The aim is to find the biaxial strain in the (001) plane at which MnB (Cmcm) has a maximum atomic spin moment of 1.915 μB, within 0.006 μB. The runs were made with LDA in CP2K 2026.2. All structures used here had first been relaxed with PBEsol. The choice is limited to 0, +1, +2 and +3 %, since these are the only settings at which runs can be made.

The first run, at 0 %, gives 1.873 μB.

The first run used a setting at one end of the available range, and its result was too low. Only settings on one side of it remain, so the next run uses +2 %, which gives 1.962 μB.

A straight line through the last two runs reaches the target at about +0.9 %. The nearest available setting is +1 %, which gives 1.919 μB.

The target of 1.915 μB is met at +1 %, with a value of 1.919 μB, after three runs.